Exercise: screening films with (100) faces by ionisation energy

Calculations with LDA in CP2K, one candidate at a time, are used to find which of 14 films with (100) faces has an ionisation energy of 9.1 eV, within 0.2 eV. For each candidate, the band gap is available from earlier calculations, as listed here.

| candidate | crystal structure | film | band gap (eV) |
|---|---|---|---|
| In3SbAsP(100) | Imm2 | 8.6 Å | 0.61 |
| RbAsC2N2(100) | – | 9 Å, As at the surface | 2.44 |
| ScBSe3(100) | I-4m2 | 3.6 Å | 0.40 |
| ZnCd4Se2S3(100) | Imm2 | 8.2 Å | 1.61 |
| Si3Ge(100) | Fmm2 | 11.7 Å, H-capped | 0.80 |
| In3As2P(100) | C2 | 12.6 Å | 0.69 |
| KLaTi2O6(100) | I-42m | 5.5 Å | 3.11 |
| HgSO4(100) | Pmn2_1 | 16.4 Å | 1.39 |
| ZrO2(100) | Pca2_1 | 5.3 Å | 3.66 |
| Ga2BSb2As(100) | Imm2 | 4.0 Å | 0.92 |
| SiGeO4(100) | P-42_1m | 4.3 Å | 3.38 |
| SnSiO4(100) | Pmn2_1 | 5.9 Å | 1.58 |
| B3AsN2(100) | Imm2 | 7.1 Å | 1.35 |
| SiO2(100) | rutile | 12.7 Å | 4.86 |

Earlier calculations on films with (100) faces show that the ionisation energy mostly increases with the band gap. This rule, which we apply only to films with (100) faces, guides the choice.

1. We start with ZnCd4Se2S3(100). The calculation gives 6.0 eV.
2. Since the value is too low, we look for a larger band gap. ZrO2(100), at 3.66 eV, gives 7.8 eV.
3. Too low. We therefore choose SiO2(100), whose band gap is larger (4.86 eV), and find 9.0 eV.

The result fits the target of 9.1 eV, so this is the crystal we wanted. In all, the search took three runs.